**Adjustment of share of Mg replaced by Be to reach the required lattice parameter c of MgTe (wurtzite)**

Target: a lattice parameter c of 7.3785 Å for MgTe (wurtzite), tolerance 0.0050 Å. Variable: share of Mg replaced by Be. Calculations: PBEsol in VASP. The accessible settings are limited to 0, 4.17, 6.25 and 12.5 %.

The search starts at 12.5 %, which gives 7.3113 Å. First run at an extreme setting: value too low. Remaining settings are all on one side. Next run: 4.17 %, result 7.3764 Å. The target of 7.3785 Å is met within tolerance, and the search stops here.